Setting the volume per atom of PbF2 (fluorite) by means of pressure

This section looks for the pressure that gives PbF2 (fluorite) a volume per atom of 16.3 Å³, within 0.1 Å³. All runs use r2SCAN in GPAW. Calculations are available only at 0, 5, 10, 15 and 20 GPa.

The starting point is 0 GPa. There the value is 17.3 Å³. A result that is too high calls for a change of setting. The change is chosen because pressure lowers the volume per atom. 10 GPa is taken next. It yields 15.6 Å³. A linear estimate from the last two runs puts the target near 5.9 GPa. The closest setting that can be used is 5 GPa. The run there gives 16.3 Å³. This is within the tolerance. The search ends here.